The biaxial strain in the (110) plane at which the volume per atom of Ca6SiSnO2 (P4/mmm) comes to 20.90 Å³, within 0.08 Å³, is sought. Calculations were performed with r2SCAN in VASP. No settings other than -2.4, -1.2, 0, +1.2 and +2.4 % were considered in the calculations.

First, a run at 0 % is performed, giving 21.66 Å³. The next run used -1.2 %, which gave 21.26 Å³. This setting was chosen on the side indicated by physics, since stretching a crystal usually gives it more volume and the preceding value was too high. By a linear estimate from the last two runs, the target lies at about -2.3 %. The run is made at the nearest available setting, -2.4 %, and gives 20.87 Å³. The deviation from the target is within the tolerance. The search was therefore closed.